### Setting the mean nearest-neighbour distance of In2SbAs (R3m) through the biaxial strain in the (11-20) plane

I looked for the biaxial strain in the (11-20) plane at which the mean nearest-neighbour distance of In2SbAs (R3m) reaches 2.747 Å, within 0.002 Å, by calculating it with PET-OMat-S in UPET. Only -1.6, -0.8, 0, +0.8 and +1.6 % can be used as settings.

The first run, at +0.8 %, gives 2.740 Å. At this point the result was too low. It is known that stretching a crystal usually moves its atoms apart, so the next run used +1.6 % and gave 2.748 Å. The value is within the tolerance, so the search was complete after two runs. Interpolated between the calculated points, the setting for exactly 2.747 Å is roughly +1.500 %.